At which share of P replaced by As does AlP (zinc blende) have a volume per atom of 22.034 Å³, within 0.100 Å³? This is determined with PBEsol calculations in VASP. Calculations can be set up at 0, 16.7, 66.7, 83.3 and 100 % and at no other settings.

Run 1 is at 100 %: 22.919 Å³. The first run already used a setting at the end of the range, and its value came out too high. That leaves only the settings on one side of it, so the next run uses 66.7 %. It gives 22.058 Å³. The target is met within the tolerance, which ends the search.